We determine the biaxial strain in the (10-10) plane at which NaBiO2 (R-3m) attains a band gap of 0.967 eV to within 0.007 eV, using PBE in Quantum ESPRESSO. The accessible settings are restricted to 0, +1.5, +3 and +4.5 %.

The first run, at 0 %, gives 1.002 eV.

The first run used a setting at one end of the available range and gave a value above the target, so only settings on one side remain. The next run, at +1.5 %, gives 0.969 eV.

This value falls inside the tolerance, which concludes the search.